Finding the biaxial strain in the (001) plane at which Pt (fcc) reaches a chosen Drude plasma energy

The task in this exercise is to find the biaxial strain in the (001) plane that brings the Drude plasma energy of Pt (fcc) to 8.933 eV, to within 0.007 eV, using LDA as implemented in VASP. Calculations are available only at the following settings: -1.2, 0, +1.2 and +2.4 %.

Starting at 0 %, the calculation yields 9.019 eV. So far the value is above the target. A second point at +2.4 % gives 8.936 eV. We have reached the target of 8.933 eV within the tolerance, so we stop.